## The share of Fe replaced by Pd needed for a target lattice parameter a in FeCoNi (P3m1)

This search looks for the share of Fe replaced by Pd at which the lattice parameter a of FeCoNi (P3m1) hits 2.51 Å to within 0.01 Å, using EAM as implemented in LAMMPS. Calculations can be done at 0, 33.3, 66.7 and 100 %, and at no other setting.

Starting point: 66.7 %, which gives 2.58 Å. We are above the target and do not yet know which way to move. So the next run is at 0 %, which gives 2.51 Å. That is close enough to 2.51 Å to count, so the search ends after two runs.